MACE-MPA-0 calculations in MACE 0.3.16 are used to find the biaxial strain in the (100) plane at which the volume per atom of NbAl5AgW2 (Fmm2) equals 15.824 Å³ to within 0.010 Å³. Runs are available at -1, -0.5, 0, +0.5 and +1 % and at no other settings.

The search opens with a run at 0 %, which gives 15.858 Å³. The value obtained so far is too high. Since stretching a crystal usually gives it more volume, the next run uses -1 %, which gives 15.803 Å³. A straight line through the last two runs reaches the target at about -0.62 %. The nearest available setting is -0.5 %, which gives 15.851 Å³. We therefore have to stop without a setting that meets the target. The results for -1 % and -0.5 % bracket the target of 15.824 Å³, but both miss the tolerance. -1 % comes closest, giving 15.803 Å³. A straight line between the two results crosses the target at about -0.78 %.